To find out at which pressure the density of Sr2TaBiO6 (Amm2) equals 7.0 g/cm³ within 0.1 g/cm³, a series of PET-MAD-S 1.6 runs was made in UPET. The available runs cover 0, 1.5, 3 and 4.5 GPa, and nothing in between or beyond.

We start at 0 GPa, which gives 6.6 g/cm³.

So far the result is too low. We know that pressure raises the density, so the search moves to 3 GPa. That run gives 7.0 g/cm³.

That is within the tolerance, so the search stops here.